Using CP2K 2026.2 with rev-vdW-DF2, the workflow calculates the Young's modulus of 9 crystals of space group C2/m one by one until it finds a value of 40.75 GPa, within 2.00 GPa. For each candidate, the mean nearest-neighbour distance is known from previous calculations. The values are as follows.

| candidate | mean nearest-neighbour distance (Å) |
|---|---|
| InSe | 2.72 |
| PtMoSe4 | 2.56 |
| GeSeS | 2.51 |
| PbSe | 2.87 |
| PtSnSe3S | 2.53 |
| TiSnSe4 | 2.62 |
| CdPbS2 | 2.75 |
| PtMoS4 | 2.42 |
| PtReS4 | 2.40 |

Earlier results for crystals of space group C2/m indicate that a larger mean nearest-neighbour distance mostly goes with a lower Young's modulus, and the workflow uses this to choose among the candidates.

The first candidate is PtSnSe3S, whose Young's modulus comes out as 59.66 GPa.

With the last result too high, InSe is chosen next for its larger mean nearest-neighbour distance of 2.72 Å. Its calculation gives 36.47 GPa.

This is too low, so the next candidate should have a smaller mean nearest-neighbour distance. The choice is TiSnSe4, whose mean nearest-neighbour distance is 2.62 Å, and it gives 41.52 GPa.

The result matches the target of 40.75 GPa within the tolerance, so the search stops with this crystal.